Screening crystals of space group I-4 by band gap

Which of 10 crystals of space group I-4 has a band gap of 6.54 eV, within 0.20 eV? We calculate the band gap with r2SCAN in VASP 6.6.1, one candidate after another. Previous calculations already determine the mean nearest-neighbour distance for every candidate, which the table summarises.

```
candidate   mean nearest-neighbour distance (Å)
YHf2TaO8                                  1.997
MgAg2SiTe4                                2.635
SrCaGaSbO6                                2.083
Zr2HfTiO8                                 1.973
Al4As2PN                                  2.125
AlPO4                                     1.559
BeSO4                                     1.492
AlNO4                                     1.439
ScAsO4                                    1.731
HfZnCu2S4                                 2.325
```

Earlier results for crystals of space group I-4 show that those with a larger mean nearest-neighbour distance mostly have a smaller band gap. This guides the choice of candidates.

For the first candidate, SrCaGaSbO6, the calculation yields 2.56 eV. We continue with AlNO4, whose mean nearest-neighbour distance is smaller at 1.439 Å, because the last result is too low. This yields 6.67 eV. This crystal is the one the search looks for, so it ends here.